**Finding the pressure at which W (bcc) reaches a target mean nearest-neighbour distance**

The mean nearest-neighbour distance of W (bcc) is to reach 2.7467 Å, within 0.0008 Å, by a suitable choice of pressure. Calculations with PBE+rVV10L in VASP find it. The search is restricted to 0, 2, 4 and 6 GPa, since no other settings can be run.

Start at 0 GPa: the result is 2.7525 Å. Because pressure usually brings the atoms closer together, a result that is too high calls for 2 GPa next. It gives 2.7467 Å. This lies within the tolerance, so the search ends after two runs.